## Finding the strain along [010] under uniaxial stress at which Mg4TeS3 (Pm) reaches a chosen minimum direct gap

Using VASP 6.6.1 with RPBE, several runs were made to find the strain along [010] under uniaxial stress at which Mg4TeS3 (Pm) has a minimum direct gap of 2.47 eV, allowing a difference of 0.01 eV. For the relaxation of the crystal structures, r2SCAN was used, a different method from the one behind these values. It should be kept in mind that runs are possible only at 0, +0.75, +1.5 and +2.25 %.

The value at +1.5 %, the first setting tried, is 2.41 eV. Because the result is too low and the direction is not yet known, a second run is made at +2.25 %. This gives 2.46 eV. This is within the tolerance of the target, so the search ends here.